## Finding the biaxial strain in the (001) plane at which Ni5S8 (C2/m) reaches a given volume per atom

We want to find the biaxial strain in the (001) plane that brings the volume per atom of Ni5S8 (C2/m) to 15.81 Å³, with a tolerance of 0.04 Å³, using PBE calculations in CP2K 2026.2. In this exercise the calculations can be carried out only at the settings -2, -1, 0, +1 and +2 %, so the answer must be chosen from among these values.

Our first run is made at 0 %, and it gives 15.63 Å³. So far the value is too low. Since stretching a crystal usually gives it more volume, the next setting should lie on the side that corrects this, and we therefore try +2 %, which gives 16.05 Å³.

A straight line through the last two runs reaches the target at about +0.9 %. The nearest available setting is +1 %, and it gives 15.84 Å³. Since this is close enough to the target of 15.81 Å³, no further runs are needed.

All of the runs described above appear in the following table, kept in their original order.

```
strain (%)  volume per atom (Å³)
0                          15.63
2                          16.05
1                          15.84
```